**Finding a target band gap among crystals that contain phosphorus**

Question: which of 11 crystals that contain phosphorus has a band gap of 0.45 eV, within 0.05 eV? Method: LDA+SOC in GPAW, one candidate per run. Structures were relaxed beforehand with PBE.

The table below gives the known mean atomic mass of every candidate.

| candidate | structure | mean atomic mass (u) |
|---|---|---|
| Al3GaAs2P2 | Pm | 45.31 |
| Al2Ga2SbAs2P | Cm | 62.00 |
| Ga3As2P | P3m1 | 65.00 |
| Ga4Sb3P | P-43m | 84.39 |
| Al4AsP3 | P-4m2 | 34.47 |
| Ga4SbAs2P | Amm2 | 72.68 |
| AlGa3P4 | Cm | 45.01 |
| B4Sb3P | P-43m | 54.94 |
| AlGa2AsP2 | Imm2 | 50.55 |
| In4Sb3P | P-43m | 106.94 |
| Al2GaP3 | Cm | 36.10 |

The choice is guided by earlier results for crystals that contain phosphorus. In these, a higher mean atomic mass mostly comes with a smaller band gap.

First candidate: Al2GaP3, with a band gap of 1.51 eV.

The result is above the target. The next candidate should have a higher mean atomic mass. Ga4SbAs2P, at 72.68 u, gives 0.00 eV.

A linear estimate from the last two results gives a mean atomic mass of about 61.78 u. The closest remaining candidate is Al2Ga2SbAs2P, at 62.00 u. The result is 0.00 eV.

The value falls short. Moving to a lower mean atomic mass, the next candidate is Al3GaAs2P2 (45.31 u). It gives 1.32 eV.

By a straight line through the last two results, the target lies at a mean atomic mass of about 56.31 u. Among those not yet calculated, B4Sb3P is closest, with 54.94 u. Its result is 0.74 eV.

This search ends with no crystal found. It used five runs. The wanted mean atomic mass is expected between 54.94 u and 62.00 u, based on the results and the search rule. The candidates not yet computed all fall outside that range. The best result is 0.74 eV, obtained for B4Sb3P.